We search 10 crystals that contain silver for a bulk modulus of 63 GPa, within 3 GPa, calculating one candidate at a time with SevenNet-l3i5 in SevenNet. From earlier calculations, the volume per atom of each candidate is already known, and the values are listed below.

| candidate | volume per atom (Å³) |
|---|---|
| Ag7AuSn (Imm2) | 18.713 |
| Ag3Bi2SbS6 (P-3m1) | 22.284 |
| Ni3Ag2AuSn2 (Pmm2) | 15.962 |
| AlAgSb4O12 (P2/m) | 12.353 |
| Ag3AuSn4 (Cmce) | 23.817 |
| AlCoAg (R3m) | 14.933 |
| ZrCrAgSe4 (P2/m) | 23.782 |
| VAlAg4O6 (F222) | 12.543 |
| Zr5AgSn3 (P6_3/mcm) | 22.054 |
| Al3AgAs2Se2 (P-4m2) | 24.581 |

Within crystals that contain silver, those with a larger volume per atom have in earlier results mostly shown a lower bulk modulus, so the volume per atom serves as a guide when choosing among the candidates. For the first candidate, AlAgSb4O12, the calculation gives 125 GPa. That is too high, so the next candidate should have a larger volume per atom: Zr5AgSn3, with 22.054 Å³, which gives 107 GPa. Since the result is above the target, we turn to a crystal with a larger volume per atom, namely Ag3AuSn4 (23.817 Å³). It gives 63 GPa. This crystal satisfies the target of 63 GPa, which ends the search.